Which pressure gives BeSe (zinc blende) the wanted lattice parameter a

We look for the pressure that brings the lattice parameter a of BeSe (zinc blende) to 5.045 Å (tolerance 0.010 Å), calculating with PET-OMAD-S in UPET. Only the settings 0, 4, 8 and 12 GPa are available for runs.

We start at 12 GPa and obtain 4.925 Å. The value so far is too low. Since pressure usually shortens the lattice parameters, the next setting is 4 GPa, which gives 5.050 Å. That is close enough to the target of 5.045 Å, and no further runs are needed. The runs suggest, by interpolation, that exactly 5.045 Å lies at about 4.32 GPa.